Here the task is to find the strain along [001] under uniaxial stress that brings the density of ScTaPd6 (P4/mmm) to 11.662 g/cm³, with a tolerance of 0.010 g/cm³. The runs are done with PBEsol in VASP. My calculations are limited to the following settings: 0, +1.5, +3 and +4.5 %.

At +1.5 % I obtain 11.812 g/cm³. So far the result is too high, and I know that stretching a crystal usually lowers its density. That points me to +4.5 %. It gives 11.664 g/cm³. This is close enough to the target of 11.662 g/cm³, and the search ends after two runs.